## Screening crystals of space group I-42d for one particular density

Among 11 crystals of space group I-42d, we look for a density of 12.936 g/cm³, within 0.100 g/cm³. Calculations with r2SCAN+D3(BJ) in the unnamed code handle one candidate at a time.

For every candidate, the mean atomic mass is already known:

| candidate | mean atomic mass (u) |
|---|---|
| ZnSnAs2 | 83.5 |
| CuPN2 | 30.6 |
| Sc2GeTe | 72.5 |
| AlCuS2 | 38.7 |
| SiO2 | 20.0 |
| AlCuTe2 | 86.4 |
| CdSnP2 | 73.3 |
| InAgSe2 | 95.2 |
| Lu2GeTe | 137.5 |
| Hf2InPt2Sb | 164.0 |
| CuBS2 | 34.6 |

For crystals of space group I-42d, the mean atomic mass and the density tend to rise together. Earlier results show that a higher mean atomic mass mostly means a higher density. The search follows that hint.

The first calculation is for SiO2. It yields 2.298 g/cm³. That is too low, so the next candidate should have a higher mean atomic mass. The choice is Hf2InPt2Sb, whose mean atomic mass is 164.0 u. It gives 12.925 g/cm³. It lies within the tolerance, so this is the crystal that was sought. The search took two runs.